At which pressure would the band gap of NaLiBrCl (R3m) come to 4.59 eV, within 0.01 eV? We answered this with optB88-vdW runs in CP2K. Runs were possible only at 0, 0.5, 1 and 1.5 GPa.

The first run, at 0 GPa, gave 4.49 eV. Because the first run, at an extreme setting, already gave a value that was too low, the search could only move in one direction. 0.5 GPa came next and gave 4.55 eV. A linear estimate from the last two runs put the target near 0.83 GPa, so we ran at 1 GPa, the closest setting available. It gave 4.61 eV. The target of 4.59 eV fell between the results of two adjacent settings, 0.5 GPa and 1 GPa. Neither was within the tolerance, so the search found no setting. The closest result, 4.61 eV, came from 1 GPa. A linear estimate placed the target near 0.83 GPa.